Here we search 11 crystals of space group I-42d for one with a band gap of 2.12 eV, accepting a deviation of 0.09 eV. The calculations, made one candidate at a time, use PBEsol in VASP.

The following table gives the formation energy for every candidate. These values were obtained in earlier calculations.

```
candidate  formation energy (eV/atom)
NaAlTe2                         -0.62
GaAuS2                          -0.37
SnPbAs2                          0.12
AlAgTe2                         -0.30
Al2CO                           -1.27
NaGaTe2                         -0.53
Ge2SiN4                         -0.50
SnO2                            -1.35
Ga2GeSe                         -0.27
LiInTe2                         -0.58
Zn2TeSe                         -0.52
```

Among crystals of space group I-42d, a higher formation energy has mostly gone together with a smaller band gap in earlier results. This helps us decide which candidate to try next.

We begin with SnPbAs2. Its band gap comes out as 0.00 eV. Since the value is too low, the next candidate should have a lower formation energy. We take NaAlTe2 (-0.62 eV/atom) and find 2.13 eV. With this result we have found the crystal we were looking for, and no further candidates need to be examined.